The goal is a band gap of 3.807 eV for LaCo3B4O12 (R32), within 0.010 eV. We vary the biaxial strain in the (0001) plane and calculate each setting with HSE06 in VASP 6.6.1. The crystal structures used here are relaxed beforehand with PBEsol. The workflow accepts only 0, +1, +2 and +3 % as settings, so the answer has to come from this list.

Starting at +2 %, we obtain 3.708 eV.

Since the value is too low and one point gives no direction, we add a run at +1 %, which yields 3.803 eV. That is within the tolerance, so no further runs are needed.